Search over pressure for a chosen minimum direct gap of BaSrTiSnO6 (Pmmm)

Using PBE in GPAW, I searched for the pressure at which BaSrTiSnO6 (Pmmm) has a minimum direct gap of 2.974 eV, to within 0.008 eV. The available runs cover 0, 2.5, 5 and 7.5 GPa and nothing in between.

Starting at 0 GPa, I obtain 2.866 eV.

My first run used a setting at one end of the available range, and the value came out too low. That left only the settings on one side. I ran 2.5 GPa next, and it gave 2.923 eV.

Drawing a straight line through the last two results puts the target at about 4.7 GPa. At 5 GPa, the nearest setting I can use, the result is 2.977 eV.

That is close enough, so no further runs were needed.